We calculate the strain normal to the plane of Ti3Ag (Cu3Au type) with PET-OMat-S in UPET at several values of the biaxial strain in the (001) plane until it equals -2.61 % within 0.30 %. The search is restricted to the settings -2, -1, +1 and +2 %.

Start at -2 %, which gives 2.54 %.

The current value is too high. As a crystal that is stretched in a plane usually gets thinner across it, -1 % is the setting to try next. It gives 1.33 %.

Drawing a straight line through the last two results gives roughly +2.3 %. The closest setting, +2 %, yields -2.56 %.

This matches -2.61 % within the tolerance. The search ends after three runs.

Here are the runs in the order they were carried out.

| strain (%) | normal strain (%) |
|---|---|
| -2 | 2.54 |
| -1 | 1.33 |
| 2 | -2.56 |